## How the biaxial strain in its plane was adjusted to set the band gap of WMo2S6 (single layer)

For WMo2S6 (single layer), we looked for the biaxial strain in its plane at which the band gap was 1.650 eV, give or take 0.040 eV. We ran rev-vdW-DF2 in CP2K at one setting after another. We restricted ourselves to 0, +0.8, +1.6 and +2.4 %, because no calculations could be carried out at any other setting.

We started at 0 % and got 1.763 eV. We had started at one end of the range, and the result there was already too high. Because no setting lay further out on that side, the search could only continue in the other direction. The next run used +1.6 % and returned 1.388 eV.

We drew a straight line through the last two results. It crossed the target at about +0.48 %, so we ran the nearest available setting, +0.8 %, and got 1.570 eV. We had run out of settings to try. The two neighbouring settings 0 % and +0.8 % bracketed the target of 1.650 eV, yet both missed the tolerance. Of the two, +0.8 % came closer, giving 1.570 eV. A linear estimate between them put the target at roughly +0.47 %.